The longitudinal speed of sound of 11 crystals that contain niobium is not yet known. One with 7.225 km/s, within 0.070 km/s, is wanted. They are calculated one at a time with PET-OMAD-S in UPET 0.3.1. The candidates and their volumes per atom from earlier calculations are listed in the table.

| candidate | volume per atom (Å³) |
|---|---|
| Nb2V2WC5 (R-3m) | 9.96 |
| NbRuMo2 (F-43m) | 15.35 |
| TiNbC2 (P2/m) | 10.47 |
| HfNb7N8 (Cmmm) | 10.61 |
| Ta2NbCN2 (P-6m2) | 10.86 |
| ZrNbSi2 (Pmmm) | 16.45 |
| TaNbP2 (Pmm2) | 15.51 |
| Ti3Nb3Si4 (Amm2) | 15.18 |
| NbAs (WC type) | 17.11 |
| NbWMo2 (Cmmm) | 15.92 |
| TiTa4NbC6 (Cm) | 10.79 |

For crystals that contain niobium, earlier results link volume per atom and longitudinal speed of sound. A larger volume per atom usually comes with a lower longitudinal speed of sound. The next candidate is chosen on this basis.

The first calculation, for Nb2V2WC5, gives 7.517 km/s.

Since this exceeds the target, the search moves to a larger volume per atom. Ta2NbCN2 has 10.86 Å³ and gives 6.464 km/s.

A linear estimate from the last two results gives a volume per atom of about 10.21 Å³. The nearest remaining candidate is TiNbC2, with 10.47 Å³. Its result is 8.364 km/s.

The result lies above the target. Next is TiTa4NbC6, with a larger volume per atom of 10.79 Å³. It gives 6.441 km/s.

The result is below the target, so a crystal with a smaller volume per atom comes next. This is HfNb7N8, with 10.61 Å³. Its result is 7.216 km/s.

This crystal meets the target of 7.225 km/s. The search stops here.